# Search over number of layers for a target mean nearest-neighbour distance of Sn2SeS (Pmc2_1)

Runs with rev-vdW-DF2 in VASP were carried out on Sn2SeS (Pmc2_1) to find the number of layers that gives a mean nearest-neighbour distance of 2.684 Å, within 0.002 Å. Only the settings 1, 2, 3 and 4 layers are available for the runs.

A first run was made at 2 layers, giving 2.678 Å. A second run at 3 layers was needed, because the value was too low and one run alone gives no direction. It yielded 2.684 Å. The tolerance is met, so the search is ended here.